At which biaxial strain in the (0001) plane does the band gap of Zn2GeSnO6 (R3) reach 1.108 eV, within 0.010 eV? Calculations with PBE in VASP answer this. Only the settings 0, +1, +2 and +3 % are available for the runs, so the answer has to be one of these.

We start at 0 %. The result is 1.177 eV. Next comes +2 %, which gives 1.019 eV. It is chosen because the first run, made at the extreme setting, gave a value that was too high, so only settings on the opposite side are left to try.

A linear estimate based on the last two runs gives about +0.9 %. Running at the nearest setting, +1 %, yields 1.107 eV. That result is close enough to 1.108 eV, and the search stops after three runs.